The aim is the biaxial strain in the (11-20) plane at which HgZnTe2 (R3m) has a band gap of 0.44 eV, within 0.01 eV. Runs with mBJ in VASP are used to find it. Before these calculations, all structures had been relaxed with PBE. The available settings are limited to 0, +1.2, +2.4 and +3.6 %.

A first calculation at 0 % yields 0.74 eV. The starting setting lay at the limit of the range, and its value exceeded the target. All remaining candidates lay on one side of it. +2.4 % was tried next and gave 0.53 eV. A straight line through the last two runs reaches the target at about +3.4 %. The nearest available setting, +3.6 %, gives 0.44 eV. The target of 0.44 eV is met within the tolerance, and the search is complete.